### Search for the pressure that yields a target change in volume per atom in MoP (WC type)

The pressure required for the change in volume per atom of MoP (WC type) to reach -3.2 %, within a tolerance of 0.1 %, is located by a series of PBEsol runs in SIESTA. No settings other than 2, 4, 6 and 8 GPa were available for the calculations.

At 4 GPa, a value of -1.6 % is obtained. Being too high, this value is followed by a second run at 2 GPa, which is needed to determine the direction of change and gives -0.8 %.

From a straight line through the two most recent results, the target is expected at about 8.0 GPa. At 8 GPa, the nearest available setting, -3.2 % is obtained. The result falls within the tolerance, and the search was terminated at this point.

Every run is reported in the table below in the order in which it was made.

```
pressure (GPa)  change in volume (%)
4                               -1.6
2                               -0.8
8                               -3.2
```